There are 12 crystals that contain sulfur to choose from. The target is a mean nearest-neighbour distance of 2.284 Å, with a tolerance of 0.020 Å. The candidates are calculated one after another with PBEsol in VASP.

The mean atomic mass is already known for every candidate. It is listed in the table below.

```
candidate	mean atomic mass (u)
PdPt3S4 (Fmmm)	102.5
Ba3ZrTi2S9 (P4mm)	59.2
LaCuPS (P4/nmm)	66.4
CdPb3Se2S2 (R-3m)	119.5
NiHS2 (Cmcm)	31.0
Zn3CdTeS3 (R3m)	66.5
TlCdSbS (R3m)	117.7
NbGaS4 (R-3m)	48.5
Hg5SeS4 (R3m)	121.0
Cd5HgS6 (P3m1)	79.6
TaPbS2 (P6_3/mmc)	113.1
Mg2CdS3 (I-4m2)	42.9
```

Earlier results for crystals that contain sulfur show a trend. Those with a higher mean atomic mass mostly have a larger mean nearest-neighbour distance. We use this to guide the choice.

The search begins with Ba3ZrTi2S9. Its mean nearest-neighbour distance is 2.567 Å.

The last result is above the target. So I looked for a lower mean atomic mass. NiHS2 has a mean atomic mass of 31.0 u and gives 1.924 Å.

Following a linear estimate, the target should lie at a mean atomic mass of about 46.8 u. No remaining crystal is closer to this than NbGaS4, at 48.5 u. Its result is 2.525 Å.

From the last two results, a straight line points to a mean atomic mass near 41.5 u. Among those left, Mg2CdS3 has the closest value, 42.9 u. The calculation gives 2.458 Å.

After four runs, no matching crystal was found. The search rule and the earlier results set the expected mean atomic mass between 31.0 u and 42.9 u. However, no untried candidate has a mean atomic mass in this interval. The nearest result belongs to Mg2CdS3, with a value of 2.458 Å.